Our aim is a lattice parameter c of 3.111 Å for Si3N4 (P6_3/m), within 0.009 Å, by choosing the share of Si replaced by Ge. We find the right setting through PBE calculations done with the unnamed code. Only the following settings can be computed: 0, 33.3, 50, 83.3 and 100 %.

A first run at 83.3 % gives a value of 3.081 Å. We are too low so far, but one point alone does not show the direction. A run at 100 % gives 3.114 Å. The result is within the tolerance of the target value, so no further runs are needed. In total the search took two runs. If we interpolate between the runs, the value 3.111 Å itself lies at about 98.5 %.